**A target surface energy among films that contain cadmium**

Among 9 films that contain cadmium, we search for one whose surface energy is 0.170 J/m² within 0.030 J/m². The candidates are calculated one by one with AM05, using SIESTA 5.4.2. Earlier calculations provide the mean nearest-neighbour distance of every candidate, as summarized in the following table.

| candidate | crystal structure | film | mean nearest-neighbour distance (Å) |
|---|---|---|---|
| CaCdAu2(110) | Heusler | 9.7 Å | 2.9156 |
| Cd2NF(11-20) | R-3m | 6.9 Å | 2.2667 |
| MgCd2HgSe4(010) | Cm | 4.3 Å | 2.5781 |
| CdHgTeSe(11-20) | R3m | 8.9 Å | 2.6684 |
| ZnCd2SeS2(11-20) | P3m1 | 6.2 Å | 2.4180 |
| HgCdTe2(11-20) | P3m1 | 4.6 Å | 2.7596 |
| Cd3TeSeS(010) | Cm | 8.7 Å | 2.5783 |
| Cd2SeS(11-20) | R3m | 4.2 Å | 2.5059 |
| Zn3Cd2S5(11-20) | R3m | 5.9 Å | 2.3407 |

In films that contain cadmium, as earlier results show, the surface energy mostly decreases as the mean nearest-neighbour distance becomes larger. This served as our guide in the search.

First we calculate Cd3TeSeS(010) and obtain 0.274 J/m².

Too high, so we move to a larger mean nearest-neighbour distance. The candidate CdHgTeSe(11-20) has 2.6684 Å and gives 0.212 J/m².

A straight-line estimate through the latest two results gives a mean nearest-neighbour distance of about 2.7294 Å. Of the candidates not yet calculated, HgCdTe2(11-20) lies nearest, at 2.7596 Å, and yields 0.187 J/m².

Since this crystal meets the target, we stop here.